At which biaxial strain in the (110) plane does the volume per atom of In2BiSb (P4mm) reach 27.9 Å³, within 0.1 Å³? Calculations with LDA in SIESTA 5.4.2 answer this. Calculations are available only at the following settings: -2.4, -1.2, 0, +1.2 and +2.4 %.

The search begins at 0 %, where the result is 28.3 Å³. The value so far is too high. Since stretching a crystal usually gives it more volume, the next setting should lie on the side this indicates, so we try −1.2 %. It gives 28.0 Å³. The result lies within the tolerance, so no further runs are needed.